Which of 12 crystals that contain bromine has an effective electron mass of 0.348 mₑ, within 0.010 mₑ? I calculate the effective electron mass with PBE in GPAW 26.7.0, one candidate at a time.

The following table lists the band gap for every candidate, as known from earlier calculations.

| candidate | structure | band gap (eV) |
|---|---|---|
| Cs2TlBiBr6 | Fm-3m | 1.7 |
| Cs2Zn2Br3Cl3 | P-6m2 | 3.5 |
| Cs2BrCl | P4mm | 4.4 |
| Cs5RbBr6 | P2/m | 4.2 |
| Li12IBr2Cl9 | C2/m | 4.4 |
| Rb2SrPbBr6 | P2_1/c | 2.6 |
| Cs4Br3Cl | Cmmm | 4.3 |
| Cs3BiSbBr9 | P3m1 | 2.3 |
| CsRb3I2Br2 | I4/mmm | 3.8 |
| LiAgIBr | R3m | 2.0 |
| RbSnIBr2 | P4/mmm | 0.3 |
| Cs2LiSbBr6 | Amm2 | 0.6 |

Among crystals that contain bromine, a larger band gap mostly goes with a larger effective electron mass, as earlier results show. This tells me which candidate to try.

I begin the search with Cs4Br3Cl and obtain an effective electron mass of 0.332 mₑ. Since the value is too low, I choose a crystal with a larger band gap, namely Cs2BrCl at 4.4 eV. Its result is 0.341 mₑ. So this is the crystal the search was after, and I stop here.